**Screening crystals that contain sulfur for a target minimum direct gap**

Which of 14 crystals that contain sulfur has a minimum direct gap of 3.406 eV, within 0.100 eV? This was determined by calculating the minimum direct gap of one candidate at a time in VASP with LDA. Prior to these calculations, the geometries were relaxed using another method, PBEsol.

Already known for each candidate is the mean atomic mass, as listed here:

<table>
<tr><th>candidate</th><th>structure</th><th>mean atomic mass (u)</th></tr>
<tr><td>MgIn2S4</td><td>spinel</td><td>55</td></tr>
<tr><td>Zn2SeS</td><td>P6_3mc</td><td>60</td></tr>
<tr><td>NaBiS2</td><td>R-3m</td><td>74</td></tr>
<tr><td>Zn3HgS4</td><td>Cm</td><td>66</td></tr>
<tr><td>Ga5CuS8</td><td>P-42m</td><td>48</td></tr>
<tr><td>Zn2SeS</td><td>Cm</td><td>60</td></tr>
<tr><td>CdSO3</td><td>P2_1/m</td><td>38</td></tr>
<tr><td>GeSO3</td><td>P2_1/m</td><td>31</td></tr>
<tr><td>Pb8Te4Se3S</td><td>C2/m</td><td>152</td></tr>
<tr><td>CaPbS2</td><td>R-3m</td><td>78</td></tr>
<tr><td>ZnS</td><td>NiAs type</td><td>49</td></tr>
<tr><td>Pb5TeSe2S2</td><td>I4mm</td><td>139</td></tr>
<tr><td>GeSnTeS</td><td>R3m</td><td>88</td></tr>
<tr><td>BaSO3</td><td>P2_1/m</td><td>43</td></tr>
</table>

Earlier results for crystals that contain sulfur indicate that those with a higher mean atomic mass mostly have a smaller minimum direct gap, and the choice was guided by this.

The search begins with MgIn2S4. Its minimum direct gap comes out as 1.648 eV. Too low a value is obtained, so the search moves to a lower mean atomic mass. CdSO3, at 38 u, gives 3.364 eV. With the target of 3.406 eV matched within tolerance, the search ends at this crystal after two runs.